Screening bismuth-doped crystals for a target substitution energy

Which of these 9 bismuth-doped crystals has a substitution energy of 3.6 eV, within 0.2 eV? The substitution energy is calculated with r2SCAN in VASP 6.6.1, one candidate at a time. The table below lists the change in volume per atom of each candidate, taken from earlier calculations.

| candidate | crystal structure | defect | change in volume (%) |
|---|---|---|---|
| SiC | P6_3mc | Bi-doped, cell of 32 atoms | 4.547 |
| Ge3Sn3N8 | R-3m | Bi-doped, cell of 28 atoms | 2.547 |
| Ni3Si | Cu3Au type | Bi-doped, cell of 32 atoms | 3.853 |
| In | I4/mmm | Bi-doped, cell of 32 atoms | 0.843 |
| MgTe | NiAs type | Bi-doped, cell of 48 atoms | 0.357 |
| TaWN2 | Pmm2 | Bi-doped, cell of 24 atoms | 4.068 |
| HfTi3C3N | R3m | Bi-doped, cell of 32 atoms | 2.651 |
| NaLuS2 | R-3m | Bi-doped, cell of 28 atoms | 3.713 |
| TiSiC2 | P3m1 | Bi-doped, cell of 48 atoms | 2.651 |

Among bismuth-doped crystals, a larger change in volume per atom has mostly gone with a higher substitution energy in earlier results. That is a useful guide for picking the next candidate.

First up is Bi-doped In, with a result of 0.2 eV. Since the result is below the target, a crystal with a larger change in volume per atom comes next. Bi-doped HfTi3C3N, at 2.651 %, gives 8.5 eV. That is above the target. Next comes Bi-doped Ge3Sn3N8, with a smaller change in volume per atom of 2.547 %, and it gives 3.5 eV. This is the crystal that was being looked for, so the search ends here.